I am searching for the biaxial strain in the (0001) plane that brings the mean nearest-neighbour distance of Si7Ge2Sn (R3m) to 2.3916 Å, within 0.0004 Å. Each run is a PET-MAD-S 1.6 calculation in UPET 0.3.1. Runs are possible at 0, +0.75, +1.5 and +2.25 % and at no other setting.

At 0 % the result is 2.3834 Å. The current value is too low, and stretching a crystal usually moves its atoms apart. That points me to +0.75 %, which came out at 2.3868 Å. A straight line through the last two runs reaches the target at about +1.81 %. The nearest setting available is +1.5 %, which gives 2.3891 Å. The linear estimate from the last two runs is about +2.32 %. I used +2.25 %, the closest setting, and got 2.3914 Å. Close enough to 2.3916 Å. Search done.